## Adjusting biaxial strain in the (001) plane to reach a target in-plane stress in Cu4BiAs3S4 (Pm)

The question is: what biaxial strain in the (001) plane brings the in-plane stress of Cu4BiAs3S4 (Pm) to 1.85 GPa, to within 0.20 GPa? The calculations use PBEsol in VASP. The available settings are -1.6, -0.8, +0.8 and +1.6 %. Values between them cannot be run.

The first setting tried is -0.8 %, which gives -0.91 GPa. The next run uses +0.8 % and gives 0.89 GPa. This choice follows from two facts: the value so far is too low, and more stretching needs more tensile stress. A straight line through the last two runs reaches the target at about +1.65 %. The nearest available setting is +1.6 %, and it gives 1.75 GPa. This result is within the tolerance, and the search ends after three runs.